Searching crystals that contain aluminium for a crystal with a given Young's modulus

Among 11 crystals that contain aluminium, the search looks for one with a Young's modulus of 127.63 GPa, within 9.00 GPa. Each candidate is calculated separately with PBE in VASP. The following table lists the mean nearest-neighbour distance for each candidate, taken from earlier calculations.

| candidate | mean nearest-neighbour distance (Å) |
|---|---|
| Al3P2N (P3m1) | 2.144 |
| Al6AsPN4 (Cm) | 1.994 |
| CaZrAl2O6 (P4/mmm) | 1.985 |
| AlIn5P6 (P3m1) | 2.524 |
| AlInSe3 (P6_3/mmc) | 2.587 |
| AlNiCu2 (F-43m) | 2.506 |
| LaAl2BiO6 (P4/mmm) | 2.056 |
| Al3AsN2 (P3m1) | 1.997 |
| Al2GaInP4 (P-4m2) | 2.411 |
| Al4Ga2SbAs4P (C222) | 2.469 |
| Al4RuMo (Cmmm) | 2.646 |

The choice of candidate follows a trend from earlier results for crystals that contain aluminium: where the mean nearest-neighbour distance is larger, the Young's modulus is mostly lower.

Calculation of Al4Ga2SbAs4P comes first and gives 96.68 GPa.

With the value too low, Al2GaInP4 follows, with a smaller mean nearest-neighbour distance of 2.411 Å. It yields 108.19 GPa.

Since the value is below the target, a crystal with a smaller mean nearest-neighbour distance is chosen next. This is LaAl2BiO6, at 2.056 Å, and it gives 300.36 GPa.

The result lies above the target. Next is Al3P2N, whose mean nearest-neighbour distance of 2.144 Å is larger, and the calculation gives 124.43 GPa.

That is within the tolerance, which ends the search with this crystal.